## Finding a crystal with a wanted mean nearest-neighbour distance among crystals that contain lanthanum

Which of the 8 crystals that contain lanthanum reaches a mean nearest-neighbour distance of 2.2845 Å, within 0.0200 Å? We answer this by calculating candidates one at a time with PET-OMAD-S in UPET 0.3.1. Below is the mean atomic mass of each candidate, which is available before any of the new calculations.

```
candidate  structure  mean atomic mass (u)
RbLaCl4         R-3m                 61.03
LaRu4Sb12       Im-3                117.90
LaCo2Ge2      I4/mmm                 80.41
LaSc3N4       I4/mmm                 41.23
La8Te          P-62m                137.65
LiLa2Rh2      P4/mbm                 98.12
LaSb2           Cmce                127.48
LaYN2           R-3m                 63.96
```

Among crystals that contain lanthanum, a higher mean atomic mass has mostly gone together with a larger mean nearest-neighbour distance in earlier results. That trend helps decide which candidate to try next.

Our first calculation was for LiLa2Rh2. Its mean nearest-neighbour distance is 2.8898 Å.

The result is above the target, which points to a crystal with a lower mean atomic mass. Next is RbLaCl4 (61.03 u), giving 2.9293 Å.

For RbLaCl4 the value went the wrong way, which shows that the mean atomic mass alone does not decide the outcome. Since the value is too high, we picked LaSc3N4, which has a lower mean atomic mass of 41.23 u. The result is 2.2736 Å.

That matches the target of 2.2845 Å within the tolerance, and the search ends after three runs.